For KCuH2O2 (C2), the pressure is sought at which the mean nearest-neighbour distance comes to 1.3880 Å (within 0.0005 Å). Calculations with PBEsol in the unnamed plane-wave code were used for this. Runs can only be performed at the following settings: 0, 2.5, 5 and 10 GPa.

At 0 GPa, a value of 1.3942 Å is obtained. The value so far is too high. Since pressure usually brings the atoms closer together, the next run uses 2.5 GPa, which gives 1.3877 Å. With this, the tolerance is satisfied and the search was stopped. An interpolation between the calculated points places exactly 1.3880 Å at roughly 2.38 GPa.